The aim here is to find the shear strain between [110] and [001] at which the minimum direct gap of BaSrTi2O6 (P4/mmm) reaches 3.884 eV, within 0.005 eV. Calculations with GLLB-SC in GPAW provide the answer. The structures themselves were not optimized in this step but had already been relaxed with r2SCAN. Because runs can only be performed at 0, +1.5, +3 and +4.5 %, the question comes down to choosing among these settings.

The first run, at +3 %, gives 3.938 eV. Since the value is too high and the direction is not yet known, a second run is made at 0 %. It yields 3.980 eV.

That moved away from the target, so the search turns around and tries +4.5 % on the other side, obtaining 3.882 eV. With that, the target of 3.884 eV is met within the tolerance, and three runs turned out to be enough.